## Finding the pressure that gives Zr2HfCN2 (P3m1) a set change in volume per atom

The task is to set the pressure so that the change in volume per atom of Zr2HfCN2 (P3m1) is -3.1 %, give or take 0.1 %. We use PBE calculations in VASP 6.6.1. The runs are limited to 2, 4, 6 and 8 GPa.

We begin with a run at 2 GPa. It gives -0.8 %. The search started at one end of the range, and the result was too high. That leaves only the settings on one side. I chose 4 GPa for the next run. The result was -1.6 %.

We draw a straight line through the last two results. It meets the target at about 7.8 GPa. So we run at 8 GPa, the closest available setting, and get -3.0 %. This result is within the tolerance. The search took three runs in total.